## Biaxial strain in the (0001) plane and the density of SiC (P6_3mc)

The question addressed here is at which biaxial strain in the (0001) plane the density of SiC (P6_3mc) comes to 3.403 g/cm³ within 0.010 g/cm³. Calculations with LDA in Quantum ESPRESSO 7.5 provide the answer. Runs can be carried out at -3.6, -2.4, -1.2 and 0 %, and at no other setting.

The first run, at 0 %, gives 3.284 g/cm³. Physical reasoning fixes the next step. The present value is too low, and stretching a crystal usually lowers its density, so the search continues with −2.4 %, giving 3.430 g/cm³.

The runs at −2.4 % and 0 % enclose the target. An intermediate setting, −1.2 %, gives 3.356 g/cm³. Between the neighbouring settings −2.4 % and −1.2 % the result passes the target of 3.403 g/cm³, yet neither value is within the tolerance. The best available approximation is −2.4 %, which gives 3.430 g/cm³. Linear interpolation places the target at roughly −2.0 %.